The mean nearest-neighbour distance of Pt3Te2Se4 (single layer) is to be brought to 2.5564 Å, within 0.0010 Å, by choosing the biaxial strain in its plane. The calculations use GPAW 26.7.0 with PBEsol. Calculations can be done at -1, 0, +1 and +2 % and at no other setting.

A first calculation at +2 % yields 2.5832 Å. It is known that stretching a crystal usually moves its atoms apart. With the current value too high, the search continues at +1 %, which yields 2.5737 Å. The last two runs, joined by a straight line, point to about -0.8 %. At -1 %, the nearest setting available, the result is 2.5561 Å. This agrees with 2.5564 Å to within the tolerance, and the search is complete.